# Density of KLaTi2O6 (Amm2) as a function of biaxial strain in the (001) plane: locating a target value

The question addressed here is which biaxial strain in the (001) plane gives KLaTi2O6 (Amm2) a density of 5.07 g/cm³, to within 0.01 g/cm³. Runs are carried out with PBE in VASP. Runs may be carried out at -1.5, -0.75, 0, +0.75 and +1.5 %, and at no other settings.

A first calculation at 0 % returns 4.99 g/cm³. It is known that stretching a crystal usually lowers its density. With the present value too low, the search therefore moves to −1.5 %, which returns 5.07 g/cm³. The result is within tolerance, which concludes the search.